**Finding a crystal with the wanted electronic permittivity among crystals that contain niobium**

Which of 12 crystals that contain niobium has an electronic permittivity of 5.40, within 0.10? We calculate the electronic permittivity one candidate at a time with PBEsol in the unnamed plane-wave code.

The table below lists the minimum direct gap of each candidate from earlier calculations.

| candidate | structure | minimum direct gap (eV) |
|---|---|---|
| Sc2TaNbO8 | P2 | 3.72 |
| MgTaNbO6 | P-42_1m | 2.48 |
| LuScNb2O8 | I-4m2 | 3.59 |
| Na3LiNb4O12 | C2 | 3.88 |
| TaNbH2O6 | R-3 | 2.66 |
| Rb2KNb3O9 | P3m1 | 2.56 |
| Sr2NbGaO6 | Fm-3m | 3.38 |
| NaNbO3 | R-3 | 4.14 |
| KNaNb2O6 | R3m | 2.22 |
| KNbO3 | R-3 | 4.04 |
| CsKNb2O6 | R3m | 2.63 |
| TaNbAg2O6 | R-3 | 1.50 |

We choose candidates using a trend from earlier results for crystals that contain niobium: where the minimum direct gap is larger, the electronic permittivity is mostly lower.

The first candidate is LuScNb2O8, and its electronic permittivity comes out as 4.50. Too low, so we pick CsKNb2O6, with a smaller minimum direct gap of 2.63 eV, and get 5.23. From the last two points, a straight line gave about 2.41 eV for the minimum direct gap at the target. MgTaNbO6, with 2.48 eV, was nearest among those left and gave 5.54. This is too high, so we move to a crystal with a larger minimum direct gap: Rb2KNb3O9, with 2.56 eV. It gives 5.41. That makes this crystal the one we want, and we stop here.